How the volume per atom of MgZnO2 (Pmn2_1) depends on strain along [001] under uniaxial stress

At what strain along [001] under uniaxial stress does the volume per atom of MgZnO2 (Pmn2_1) come to 11.715 Å³, to within 0.005 Å³? I looked for it with PET-MAD-S 1.6, run in UPET 0.3.1. The runs are limited to -2.4, -1.6, -0.8 and 0 %.

At 0 %, the first result is 11.817 Å³. Right now the value is too high. Since stretching a crystal usually gives it more volume, I moved to -0.8 %. The value there is 11.784 Å³. The linear estimate from the last two runs is about -2.47 %. I used -2.4 %, the closest setting, and got 11.717 Å³. This one is within the tolerance. The search is finished.

Here are all the runs, in the order I made them.

| strain (%) | volume per atom (Å³) |
|---|---|
| 0 | 11.817 |
| -0.8 | 11.784 |
| -2.4 | 11.717 |